For MoTeSe (Pm), the biaxial strain in the (001) plane is varied until the mean nearest-neighbour distance reaches 2.619 Å, within 0.001 Å. Each value comes from r2SCAN+D3(BJ) in VASP 6.6.1. Settings available for runs: -1.5, -1, -0.5 and 0 %. Intermediate values are not covered.

A first run at -1.5 % yields 2.617 Å.

The current result is too low, and stretching a crystal usually moves its atoms apart. The search therefore moves to -1 % and obtains 2.619 Å. The result lies within the tolerance, and the search ends after two runs.